Search over share of K replaced by Na for a target lattice parameter a in K3CoF6 (Fm-3m)

Task for K3CoF6 (Fm-3m): tune the share of K replaced by Na until the lattice parameter a hits 8.3600 Å, within 0.1000 Å. All runs use PBEsol in GPAW 26.7.0. The only settings we can calculate are 0, 33.3, 66.7 and 100 %.

The run at 66.7 % gives 8.6368 Å. The result lies above the target. To find out which way to go, we run at 0 % and get 8.7282 Å. The last step goes the wrong way. We switch to 100 %, on the other side, and get 8.1206 Å. The target of 8.3600 Å lies between the results for 66.7 % and 100 %, which are neighbouring settings, but neither result falls within the tolerance. The closest is 100 %, with 8.1206 Å. A straight line between the two results reaches the target at about 85 %. The search ends without a match.